Out of 9 crystals of space group Pmm2 that contain carbon, I looked for one with a Fermi velocity of 6.907 ×10⁵ m/s, within 0.200 ×10⁵ m/s. Each candidate was calculated in turn using PBEsol in Quantum ESPRESSO.

The following table lists the known mean atomic mass of each candidate.

| candidate | mean atomic mass (u) |
|---|---|
| BC2O | 12.71 |
| RuWCN | 77.73 |
| HfSiC2 | 57.65 |
| TaVCN | 64.48 |
| SnGeSiC | 57.86 |
| WMoC2 | 75.95 |
| SiSnC2 | 42.70 |
| TaNbC2 | 74.47 |
| TaSiC2 | 58.26 |

Among crystals of space group Pmm2 that contain carbon, previous results show that the Fermi velocity is mostly lower where the mean atomic mass is higher, so the choice was guided by the mean atomic mass. First, HfSiC2 was calculated, and the result is 5.955 ×10⁵ m/s. The result falls short of the target, so SiSnC2 was chosen for its lower mean atomic mass (42.70 u). It gives 6.958 ×10⁵ m/s. With 6.958 ×10⁵ m/s, SiSnC2 is close enough to 6.907 ×10⁵ m/s, and the search finished after two runs.